Which of 8 crystals that contain cobalt has a maximum zone-centre phonon frequency without LO shift of 293 cm⁻¹, within 10 cm⁻¹? I calculate the maximum zone-centre phonon frequency without LO shift with PET-OMat-S in UPET, one candidate at a time.

The table below lists the mean nearest-neighbour distance of each candidate, taken from earlier calculations.

| candidate | mean nearest-neighbour distance (Å) |
|---|---|
| AlCo2Ni (P2_1/m) | 2.4378 |
| CoNi2Cu (F-43m) | 2.4344 |
| CoPtB2 (I-4m2) | 2.0050 |
| Na2HfCoO4 (C2/m) | 2.1808 |
| Fe4CoPd (Pm) | 2.4516 |
| NbCo4W (P-6m2) | 2.4677 |
| VCoSi2 (P4/mmm) | 2.5042 |
| Na2CoNiAs2 (P-4m2) | 2.5905 |

Among crystals that contain cobalt, earlier results show that a larger mean nearest-neighbour distance mostly comes with a lower maximum zone-centre phonon frequency without LO shift. So I use the mean nearest-neighbour distance to decide which candidate to try.

Starting with CoPtB2, I find 627 cm⁻¹. This is too high, so I take a crystal with a larger mean nearest-neighbour distance next: Fe4CoPd, whose mean nearest-neighbour distance is 2.4516 Å. It gives 287 cm⁻¹. So this crystal is the one I wanted, and I stop here.